Crystals that contain silicon: identification of a crystal with a specified minimum direct gap

Target: minimum direct gap of 4.6 eV, within 0.2 eV, among 15 crystals that contain silicon. Method r2SCAN, program GPAW, one candidate per run. Prior to these calculations, all structures had been relaxed with PBEsol.

Already available for all candidates is the mean atomic mass:

```
candidate    structure  mean atomic mass (u)
Si5Sn3           P-43m                  62.1
SiC        zinc blende                  20.0
Si5Ge6Sn          Pmm2                  57.9
HfSiC2          P6_3mc                  57.6
SiSn3C4          P-43m                  54.0
Si2Ge             Imma                  42.9
SiGeSn2            R3m                  84.5
ZnSiN2            P3m1                  30.4
Si7Sn             Amm2                  39.4
SiO2              Cmcm                  20.0
Mg2SiGeO6           Cc                  24.5
SiSnC2           P-4m2                  42.7
SiO2                Cc                  20.0
SiPbC2            P3m1                  64.8
SiGeO4          I4_1md                  27.5
```

Among crystals that contain silicon, earlier results indicate that a higher mean atomic mass mostly goes with a smaller minimum direct gap. The choice of candidates was guided by this.

1. Starting with HfSiC2, a minimum direct gap of 1.4 eV is obtained.
2. The value falls short of the target. A lower mean atomic mass is chosen, that of ZnSiN2 (30.4 u), giving 1.2 eV.
3. The result for ZnSiN2 moved away from the target, against the rule of thumb. The mean atomic mass is therefore not all that counts. The search is continued. Since the result is too low, SiC follows, its mean atomic mass being lower at 20.0 u. It gives 5.1 eV.
4. The value exceeds the target. A higher mean atomic mass is chosen, that of Mg2SiGeO6 (24.5 u), giving 4.5 eV.

With this result the search ends, since this crystal is the one being looked for.